**A wanted transverse speed of sound among crystals of four elements**

Among 15 crystals of four elements, the one with a transverse speed of sound of 2.767 km/s, within 0.100 km/s, is sought. The transverse speed of sound is calculated for one candidate at a time, with PET-OMat-S+D3(BJ) in UPET 0.3.1. Earlier calculations give the following values of mean nearest-neighbour distance for the candidates.

```
candidate    structure  mean nearest-neighbour distance (Å)
InCuTeS             P1                                 2.41
Cd4HgTe3Se2       Imm2                                 2.74
Zr2TiZn3N6        P31m                                 2.01
Mg2SiPbP4          I-4                                 2.36
ZnIn4CdSe8          C2                                 2.57
AlInBN3           P2_1                                 1.73
AlGa3In2N6        P31m                                 1.96
In2AgAsTe2       I-4m2                                 2.71
Cd3HgTe3Se          Cm                                 2.75
AlGaInP3            Cm                                 2.39
Ga3SbAsP            Cm                                 2.44
BaHfFe2O6           R3                                 2.06
LuY2Ni3Sb3        P3m1                                 2.68
Al3In2AsP4         R3m                                 2.40
Mg3Cd3Te4S2         Pm                                 2.63
```

The choice is guided by earlier results for crystals of four elements. In these, a larger mean nearest-neighbour distance mostly went with a lower transverse speed of sound. The first choice is ZnIn4CdSe8, with a result of 1.749 km/s. This is too low. So a crystal with a smaller mean nearest-neighbour distance is taken next: Mg2SiPbP4, with 2.36 Å. It gives 2.773 km/s. This crystal meets the requirement. The search is finished after two runs.